**Finding the biaxial strain in the (001) plane that gives WMo3Te4S4 (Pm) a chosen effective hole mass**

Which biaxial strain in the (001) plane gives WMo3Te4S4 (Pm) an effective hole mass of 2.8 mₑ? We accept any result within 0.1 mₑ. To find out, we run rev-vdW-DF2 calculations in VASP 6.6.1. Keep in mind that only a few settings are available. They are -3, -1.5, 0, +1.5 and +3 %.

The first run is at 0 %. It gives 1.3 mₑ. We are too low. A single run cannot show the right direction. The second run, at +1.5 %, gives 1.1 mₑ. The direction was wrong. We switch to -3 %, on the other side. This yields 2.8 mₑ. This is within the tolerance. So the search stops here.